# Screening films with (11-20) faces for a target surface energy

Of 14 films with (11-20) faces, the aim was to identify one with a surface energy of 1.45 J/m², to within 0.07 J/m². The surface energy was obtained with MACE-MPA-0+D3(BJ) in MACE, candidate by candidate. Earlier calculations had provided the mean nearest-neighbour distance for every candidate. These values are given in the following table.

```
candidate	crystal structure	film	mean nearest-neighbour distance (Å)
MgZnSe2(11-20)	P3m1	8.2 Å	2.450
LaAgO2(11-20)	P6_3/mmc	5.8 Å	2.121
La2LuYO6(11-20)	P3m1	7.6 Å	2.213
Li2NbBiO6(11-20)	R-3	7.8 Å	1.958
GaAlN2(11-20)	P3m1	4.8 Å	1.847
MgZnTe2(11-20)	R3m	6.6 Å	2.657
YScInN3(11-20)	P3m1	8.3 Å	2.201
In3AsP2(11-20)	P3m1	4.2 Å	2.526
Al2CO(11-20)	P-6m2	8.6 Å	1.939
Ga4InAs2P3(11-20)	R3m	6.0 Å	2.380
In2PN(11-20)	P3m1	5.8 Å	2.226
ZrZnO3(11-20)	R3c	10.6 Å	1.988
Ga2In3As3P2(11-20)	R3m	4.2 Å	2.445
GaInS3(11-20)	R3c	12.7 Å	2.307
```

For films with (11-20) faces, a larger mean nearest-neighbour distance had mostly coincided with a lower surface energy in earlier results, so candidates were selected with this in mind.

For the first candidate, Ga2In3As3P2(11-20), the calculation gave a surface energy of 0.63 J/m². The value fell short of the target, and LaAgO2(11-20), whose mean nearest-neighbour distance of 2.121 Å was smaller, was calculated next. It gave 0.99 J/m². To bring the value up, the search moved to a smaller mean nearest-neighbour distance: Al2CO(11-20), with 1.939 Å, gave 1.63 J/m². From the last two results, a straight line suggested a mean nearest-neighbour distance of about 1.990 Å. Among those left, ZrZnO3(11-20) was nearest at 1.988 Å, and its result was 1.45 J/m². This crystal met the target within the tolerance, which concluded the search after four runs.